## The thickness of a film with (100) faces at which BaIF (P4/nmm) reaches a chosen electron affinity

The target is an electron affinity of 1.253 eV for BaIF (P4/nmm), with a tolerance of 0.002 eV, and the setting to be varied is the thickness of a film with (100) faces. The calculations are done with HSE06@PBE in GPAW. The crystal structures used here had been relaxed beforehand with PBEsol. Runs can be carried out only at 4.6, 6.9, 9.2 and 11.5 Å, so the answer has to be found among these settings.

The search begins at 4.6 Å, where the result is 2.039 eV. With the first run at an extreme setting and its value too high, all remaining choices lay on one side. Of these, 9.2 Å was taken next. Its result was 1.258 eV. Since the target has not yet been reached but the direction is correct, the next calculation goes further, to 11.5 Å, and gives 1.252 eV. This is close enough to the target to end the search, which took three runs in total.